### Crystals that contain boron: looking for a given formation energy

The task is to find which of 12 crystals that contain boron has a formation energy of -0.300 eV/atom, within 0.060 eV/atom. We calculate the formation energy for one candidate at a time with WC in GPAW.

Here are the volumes per atom of the candidates, all from earlier calculations.

| candidate | structure | volume per atom (Å³) |
|---|---|---|
| AlB2AsP2 | I-4m2 | 14.998 |
| B2SbAs | R3m | 15.696 |
| AgBO2 | I-42d | 9.162 |
| GaCu2BSe4 | I-4 | 19.110 |
| HfWB | P3m1 | 14.515 |
| AlGaB2P4 | P-42m | 15.716 |
| BSbO4 | I-4 | 13.236 |
| Fe6SiGeB | P-6 | 10.841 |
| GaBP2 | P-4m2 | 15.735 |
| GaBPN | P3m1 | 11.925 |
| GaBSbN | P3m1 | 15.035 |
| AlBP2 | P3m1 | 15.817 |

The choice is guided by what earlier results show for crystals that contain boron: where the volume per atom is larger, the formation energy is mostly higher as well.

1. Our first candidate, BSbO4, gives a formation energy of -1.665 eV/atom.
2. That is too low, so we move to a crystal with a larger volume per atom: GaCu2BSe4, at 19.110 Å³. It gives -0.289 eV/atom.

This is the one we were looking for, found after two runs.